The biaxial strain in the (001) plane required for the volume per atom of NbCoSb (half-Heusler) to reach 17.791 Å³, within a tolerance of 0.030 Å³, is located by a series of r2SCAN runs in VASP. No settings other than 0, +0.8, +1.6 and +2.4 % were available for the calculations.

A value of 17.442 Å³ results from the initial calculation at 0 %. +0.8 % was tried next, because the value so far was too low and stretching a crystal usually gives it more volume. It gave 17.613 Å³. A straight line through the last two runs reaches the target at about +1.63 %. The nearest available setting, +1.6 %, gives 17.790 Å³. This result is within the tolerance, so the search was concluded.